### On the band gap of crystals that contain hafnium and the search for a target value

A crystal with a band gap of 1.351 eV within 0.200 eV is sought among 13 crystals that contain hafnium. The calculations, performed one candidate at a time, employ TPSS in VASP. The following table gives the mean nearest-neighbour distance of the candidates, taken from previous calculations.

| candidate | mean nearest-neighbour distance (Å) |
|---|---|
| HfAl3 (I4/mmm) | 2.811 |
| BaSrHfTiO6 (Pmm2) | 2.137 |
| HfO2 (Pca2_1) | 2.067 |
| ZrHfN2 (P-6m2) | 2.275 |
| Zr2HfTiO8 (P1) | 2.032 |
| Y4Hf3SnO14 (R-3m) | 2.123 |
| BaSrHfSnO6 (F-43m) | 2.239 |
| HfMoN2F2 (P-4m2) | 2.177 |
| HfCo2 (cubic Laves) | 2.540 |
| HfS2 (Pca2_1) | 2.524 |
| HfTiO4 (I4_1md) | 1.983 |
| Sr3Hf2SnO9 (P4/mmm) | 2.223 |
| HfSnO3 (cubic perovskite) | 2.229 |

The choice of the next candidate is informed by earlier results for crystals that contain hafnium, in which the band gap tends to be smaller where the mean nearest-neighbour distance is larger. The first candidate is Y4Hf3SnO14, with a calculated band gap of 3.614 eV. With the result too high, HfS2 is selected for its larger mean nearest-neighbour distance (2.524 Å). Its calculated value is 1.222 eV. This identifies the crystal sought, and no further candidates need to be examined.